### Selection of films that contain sulfur by ionisation energy

Among 13 films that contain sulfur, one with an ionisation energy of 6.3 eV, within 0.1 eV, was sought. Candidates were calculated one after another with PBE+D3(BJ), using GPAW 26.7.0. The crystal structures had been relaxed with PBE before these calculations.

Below, each candidate is listed with its band gap, taken from earlier calculations.

| candidate | crystal structure | film | band gap (eV) |
|---|---|---|---|
| Cd3TeSeS(11-20) | P3m1 | 4.4 Å | 2.178 |
| NaBiS2(100) | Fdd2 | 10.2 Å | 1.017 |
| In4CdAs4S(11-20) | R3m | 8.7 Å | 0.879 |
| Cd3SeS2(11-20) | P3m1 | 8.5 Å | 1.530 |
| Si2SO3(0001) | – | 7 Å, S at the surface | 2.935 |
| Mg2TeS(10-10) | – | 7 Å, S at the surface | 1.487 |
| ZnS(11-20) | wurtzite | 3.8 Å | 3.330 |
| ZnBeTeS(11-20) | R3m | 5.9 Å | 1.892 |
| Mg2SeS(11-20) | P3m1 | 10.3 Å | 2.872 |
| SiS2(110) | I-42d | 6.0 Å | 2.266 |
| MgZn2SeS2(100) | I-4m2 | 6.0 Å | 2.204 |
| CdS(110) | zinc blende | 6.3 Å | 1.726 |
| Zn2SeS(11-20) | P3m1 | 7.9 Å | 2.322 |

Among films that contain sulfur, a larger band gap had mostly gone with a higher ionisation energy in earlier results. The choice was guided by this. The calculation for Cd3SeS2(11-20), the starting candidate, gave 5.9 eV. The value lay below the target, so Cd3TeSeS(11-20), with a larger band gap (2.178 eV), followed. It gave 5.7 eV. For Cd3TeSeS(11-20), the result departed from the target in spite of its band gap, so the rule of thumb did not fully hold. To raise the value, Si2SO3(0001) was calculated next, its band gap being 2.935 eV and thus larger. The result was 6.8 eV. The straight line through the last two points reached the target at a band gap near 2.591 eV. The next candidate was therefore Zn2SeS(11-20), whose band gap is 2.322 eV. It gave 6.0 eV. Too low. The search moved to a larger band gap and chose Mg2SeS(11-20), at 2.872 eV, which gave 6.3 eV. The search ended here, since this was the crystal that had been sought.